The question is at which strain along [100] under uniaxial stress the mean nearest-neighbour distance of RhRu3W2Mo2 (Pm) reaches 2.7071 Å, within 0.0030 Å. I answer it with PBEsol calculations in VASP 6.6.1. I can run the calculation at -3.6, -2.4, -1.2 and 0 % and at no other setting.

My first setting was -2.4 %, which gives 2.6651 Å. Status: the value is too low. From physics, stretching a crystal usually moves its atoms apart. I therefore ran 0 % next, which returned 2.7087 Å. This is close enough to the target of 2.7071 Å, and the search ends after two runs. An interpolation between the runs puts the exact value of 2.7071 Å at about -0.09 %.